This search goes through 10 crystals that contain molybdenum to find one with a minimum direct gap of 1.068 eV within 0.040 eV. The calculations use PBE in FLEUR, one crystal at a time. These calculations start from structures that had previously been relaxed with rev-vdW-DF2.

Known values of the mean atomic mass for the candidates are collected in this table.

| candidate | structure | mean atomic mass (u) |
|---|---|---|
| MoTeSe | P6_3mc | 101 |
| WMoTe2Se2 | P-6m2 | 115 |
| WMoS4 | P-6m2 | 68 |
| MoSe2 | P6_3/mmc | 85 |
| Mo4Te7Se | P3m1 | 113 |
| MoS2 | P6_3/mmc | 53 |
| WMoTe4 | P-6m2 | 132 |
| MoTe2 | R3m | 117 |
| MoTeSe | P-6m2 | 101 |
| Mo4Te2SeS5 | Cm | 73 |

In earlier results for crystals that contain molybdenum, crystals with a higher mean atomic mass were mostly found to have a smaller minimum direct gap. This is taken into account when selecting the next candidate.

Starting with MoS2, we obtain a minimum direct gap of 1.658 eV. Since the value is too high, the next candidate is MoSe2, with a higher mean atomic mass of 85 u. Its result is 1.421 eV. This is too high, so a crystal with a higher mean atomic mass is next: MoTeSe (P6_3mc), whose mean atomic mass is 101 u. It gives 1.243 eV. From a linear estimate through the last two results, the target lies near a mean atomic mass of 117 u. The closest remaining candidate is MoTe2, at 117 u, which gives 1.075 eV. The search is complete after four runs, with this crystal as the result.